Locating the pressure at which CoPd (R-3m) attains a target mean nearest-neighbour distance

Using LAMMPS 22 Jul 2025 at the MEAM level, we search for the pressure at which CoPd (R-3m) attains a mean nearest-neighbour distance of 2.612 Å, to within 0.001 Å. Runs are available exclusively at 0, 1.5, 3, 4.5 and 6 GPa, and no intermediate settings were examined.

A first run is performed at 0 GPa and gives 2.618 Å. The present value is too high. Because pressure usually brings the atoms closer together, the appropriate next setting is 1.5 GPa, and this yields 2.615 Å.

From a linear estimate through the last two points, the target should lie at roughly 3.0 GPa. At 3 GPa, the closest available setting, we obtain 2.612 Å. The result agrees with 2.612 Å to within the tolerance, so the search ends here, after three runs in total.